Among 14 crystals of four elements, we search for a formation energy of −1.60 eV/atom, with a tolerance of 0.10 eV/atom. The formation energy is calculated for one candidate after another, with LDA in VASP.

The table below lists the mean nearest-neighbour distance of each candidate. These values come from earlier calculations.

| candidate | mean nearest-neighbour distance (Å) |
|---|---|
| MgIn2GeO6 (P-6m2) | 1.94 |
| ZnCr6GeC2 (P4/mmm) | 2.04 |
| ZrTi2Pb3O9 (Pmm2) | 2.01 |
| MgGe2SnO7 (C2) | 1.82 |
| NbV2WO8 (Cmmm) | 1.92 |
| Sr2HfRuO6 (P4/mbm) | 2.09 |
| Ba3NaSbO6 (R-3c) | 2.22 |
| CoNi4PdPt2 (Pmmm) | 2.50 |
| Pd4Ge2SnPb (Cc) | 2.55 |
| Ga4B2Sb3As3 (P3m1) | 2.36 |
| TiCrIn2O6 (P-6m2) | 1.98 |
| CsSc3Au2Te6 (C2/m) | 2.85 |
| AlGa2InP4 (Pm) | 2.36 |
| YSc2InN4 (Pmm2) | 2.24 |

Earlier results for crystals of four elements show a trend. Those with a larger mean nearest-neighbour distance mostly have a higher formation energy. I used this to choose the next candidate. We start with Ga4B2Sb3As3. The result is 0.20 eV/atom. The result is above the target. The next candidate should have a smaller mean nearest-neighbour distance. We choose NbV2WO8, at 1.92 Å. It gives −2.71 eV/atom. From the last two results, a straight line suggests a mean nearest-neighbour distance near 2.09 Å. We take Sr2HfRuO6, whose mean nearest-neighbour distance is 2.09 Å. The result is −3.01 eV/atom. For Sr2HfRuO6, the result went the wrong way. The rule of thumb does not hold here. The mean nearest-neighbour distance alone does not decide the result. The search goes on. Since the result is too low, we look for a larger mean nearest-neighbour distance. YSc2InN4 has 2.24 Å. Its result is −1.64 eV/atom. This is within the tolerance. So this crystal is the one, found after four runs.